Finding the pressure at which ZnGeO2 (Cmc2_1) reaches a target minimum direct gap

At which pressure does the minimum direct gap of ZnGeO2 (Cmc2_1) come to 2.03 eV, within 0.01 eV? This was determined from rev-vdW-DF2 calculations in Quantum ESPRESSO. Within this study, runs can be made at 0, 1.5, 3 and 4.5 GPa and at no other setting.

Our initial setting of 3 GPa gives 2.09 eV. This is too high. Since one run does not show which direction to take, a second run was made at 4.5 GPa, giving 2.13 eV. Going in the opposite direction, to 0 GPa, gives 2.03 eV. No further settings were tried, as this value falls within the tolerance. The search thus required three runs.